## Searching crystals of space group C2/m for a given effective hole mass

The aim is to find, among 12 crystals of space group C2/m, a crystal whose effective hole mass is 0.625 mₑ, to within 0.100 mₑ. Candidates are calculated one after the other using PBE in GPAW.

The minimum direct gap of each candidate comes from earlier calculations and is collected in the following table.

| candidate | minimum direct gap (eV) |
|---|---|
| AgPS3 | 1.71 |
| Mg3Zn2Cd3S8 | 1.02 |
| CsRbLi4I6 | 3.63 |
| Ti3Bi4O12 | 2.46 |
| LaTaPb2O6 | 2.04 |
| Al4GeO8 | 3.76 |
| LiTl2Bi3Se6 | 0.72 |
| Sc2Si2O7 | 4.49 |
| KYC4 | 2.56 |
| Na2LaLuS4 | 2.51 |
| Al4SiO8 | 4.56 |
| K5Br2Cl3 | 4.57 |

In earlier results for crystals of space group C2/m, the ones with a larger minimum direct gap mostly had a larger effective hole mass as well. This serves as a guide for the search.

A first calculation for Sc2Si2O7 yields an effective hole mass of 3.300 mₑ.

To bring the value down, a crystal with a smaller minimum direct gap is needed. LaTaPb2O6, with a minimum direct gap of 2.04 eV, gives 0.901 mₑ.

Drawing a straight line through the two latest results, the target should lie near a minimum direct gap of 1.76 eV. The closest remaining candidate is AgPS3 (1.71 eV), which yields 1.276 mₑ.

This does not follow the rule of thumb: AgPS3 moves away from the target. Other factors besides the minimum direct gap play a part, so more candidates are tried. Since the result is above the target, a crystal with a smaller minimum direct gap comes next. Mg3Zn2Cd3S8, at 1.02 eV, gives 0.549 mₑ.

This crystal is within the tolerance, and the search is complete.